To find the biaxial strain in the (100) plane giving BaCaTi2O6 (Pmm2) a strain normal to the plane of 1.704 % (tolerance 0.200 %), a series of HSE06 calculations was run in the unnamed code. Only the settings -2.4, -1.2, +1.2 and +2.4 % can be run.

A first calculation at -1.2 % yields 0.806 %.

So far the value is too low. It is known that a crystal that is stretched in a plane usually gets thinner across it. The next setting is therefore -2.4 %, which gives 1.602 %.

This is within the tolerance, and the search ends.